### Electron affinity of ZrSe2 (single layer) as a function of share of Se replaced by S

Target: an electron affinity of 5.414 eV ± 0.006 eV for ZrSe2 (single layer). Parameter varied: share of Se replaced by S. Method: PBE, CP2K 2026.2. The structures used here come from an earlier relaxation carried out with PBEsol. Only the settings 0, 33.3, 66.7, 83.3 and 100 % are available for the calculations.

Starting at 66.7 %, the calculation yields 5.401 eV.

The value falls short of the target, and one run does not show which way to go, so 83.3 % is tried next. It gives 5.415 eV. This meets the target of 5.414 eV: at 83.3 % the result is 5.415 eV, after two runs in all.